## Share of Mg replaced by Zn and the shear modulus of MgO (rock salt)

The target is a shear modulus of 71.1 GPa for MgO (rock salt), within 3.0 GPa. To find the share of Mg replaced by Zn that gives it, runs with PET-OMAD-S in UPET 0.3.1 were made. Runs are restricted to 0, 25, 50, 75 and 100 %, and no intermediate settings can be computed.

A first run at 25 % results in 113.5 GPa. With the value above the target and only one run so far, a second run at 50 % is needed. It yields 100.2 GPa. At 75 %, beyond the last setting in the same direction, the result is 86.3 GPa. Moving further in the same direction, to 100 %, yields 71.3 GPa. The target of 71.1 GPa is met within the tolerance, and no further runs are needed.